**The maximum zone-centre phonon frequency without LO shift across crystals of space group P-6m2 that contain selenium and the search for a target value**

Using rev-vdW-DF2 in Quantum ESPRESSO, we calculate the maximum zone-centre phonon frequency without LO shift of 13 crystals of space group P-6m2 that contain selenium one by one until one reaches 391.4 cm⁻¹ within 8.0 cm⁻¹. The table below lists the mean nearest-neighbour distance of every candidate from earlier calculations.

```
candidate,mean nearest-neighbour distance (Å)
WMoTe2Se2,2.646
CrWSe4,2.482
Ga2SeS,2.413
ZrMoSe4,2.624
WSeO,2.307
Al2TeSe,2.565
Ga2TeSe,2.518
WMoSe2S2,2.477
In2TeSe,2.763
MoSnSe2S2,2.580
MoTeSe,2.642
Al2SeS,2.396
In2SeS,2.606
```

The search draws on earlier results for crystals of space group P-6m2 that contain selenium, in which the maximum zone-centre phonon frequency without LO shift is mostly lower where the mean nearest-neighbour distance is larger. The first candidate is WMoTe2Se2, and its maximum zone-centre phonon frequency without LO shift comes out as 328.9 cm⁻¹. Too low. The next candidate, MoSnSe2S2, has a smaller mean nearest-neighbour distance (2.580 Å) and yields 352.8 cm⁻¹. From a linear estimate, the target lies at a mean nearest-neighbour distance of about 2.473 Å. Among the candidates left, WMoSe2S2 is closest with 2.477 Å, giving 417.0 cm⁻¹. A linear estimate from the last two results suggests a mean nearest-neighbour distance of about 2.518 Å. Among those left, Ga2TeSe is nearest, at 2.518 Å. Its result is 284.4 cm⁻¹. A linear estimate from the last two results suggests a mean nearest-neighbour distance of about 2.485 Å. Among those left, CrWSe4 is closest with 2.482 Å. Its result is 387.1 cm⁻¹. That matches the target of 391.4 cm⁻¹, and the search stops after five runs.